## Searching crystals that contain indium for a target band gap

To determine which of 13 crystals that contain indium has a band gap of 0.66 eV (tolerance 0.07 eV), successive PBEsol calculations were performed in Quantum ESPRESSO, one candidate at a time. Structural relaxation had been performed separately, using PBE, before the properties were calculated. Below, the candidates are listed together with their previously known mean atomic mass.

| candidate | mean atomic mass (u) |
|---|---|
| Ga2In3Sb2As3 (R3m) | 95.2 |
| AlGa2In2N5 (I-4m2) | 46.6 |
| InCuSe2 (I-42d) | 84.1 |
| Al2GaInN4 (I-42m) | 36.8 |
| Al5In3O12 (P1) | 33.6 |
| YScInN3 (I4mm) | 48.5 |
| In3W (Fm-3m) | 132.1 |
| GaInP2 (R3m) | 61.6 |
| InSbTe3 (Immm) | 123.9 |
| InSn (P4/mmm) | 116.8 |
| ScAlGaInN4 (P1) | 39.1 |
| GaIn3N4 (Pm) | 58.8 |
| InAlN2 (R3m) | 42.5 |

In previous work on crystals that contain indium, crystals with a higher mean atomic mass were found for the most part to have a smaller band gap. This observation informed the order in which candidates were examined. The first candidate, Al5In3O12, gave a band gap of 2.61 eV. To lower the value, a candidate with a higher mean atomic mass was selected. InSn, with 116.8 u, gave 0.00 eV. Linear estimation from the two most recent results points to a mean atomic mass of about 95.8 u. Among the remaining crystals, Ga2In3Sb2As3, with 95.2 u, is closest and gave 0.00 eV. The result lies below the target. The next candidate, GaIn3N4, has a lower mean atomic mass (58.8 u) and gave 0.00 eV. To raise the value, a candidate with a lower mean atomic mass was selected. Al2GaInN4, with 36.8 u, gave 1.71 eV. A straight line through the last two results places the target at a mean atomic mass of about 50.3 u. Of the remaining candidates, YScInN3 (48.5 u) comes closest, and it gave 0.62 eV. This crystal thus satisfies the target of 0.66 eV and concludes the search.